### RbAlO2 (Fd-3m): setting the mean nearest-neighbour distance by biaxial strain in the (110) plane

At which biaxial strain in the (110) plane does RbAlO2 (Fd-3m) reach a mean nearest-neighbour distance of 2.118 Å, to within 0.002 Å? This is settled by PET-OMAD-S calculations run in UPET. We can run at -1.5, 0, +1.5 and +3 %, with nothing in between.

The search starts at 0 %, which gives 2.142 Å. Current result is too high, and stretching a crystal usually moves its atoms apart. That points to -1.5 %, which comes out at 2.117 Å.

This meets the tolerance. Search finished. For the record, interpolating between the runs puts exactly 2.118 Å near -1.44 %.